## TiVMoN3 (P3m1): adjusting pressure to obtain a required lattice parameter c

The lattice parameter c of TiVMoN3 (P3m1) is to be brought to 7.4742 Å, within 0.0020 Å, by adjusting the pressure. All runs use PET-OMAD-S in UPET 0.3.1. Only the settings 0, 1.5, 3, 4.5 and 6 GPa are accessible to the calculations.

At 0 GPa, the initial calculation yields 7.5077 Å. At this stage the result is too high. It is known that pressure usually shortens the lattice parameters. The search therefore moves to 1.5 GPa, where the value is 7.4964 Å.

The straight line through the previous two results meets the target at about 4.4 GPa. Taking the nearest available setting, 4.5 GPa, the value obtained is 7.4742 Å. This lies within the tolerance, and the search ends here.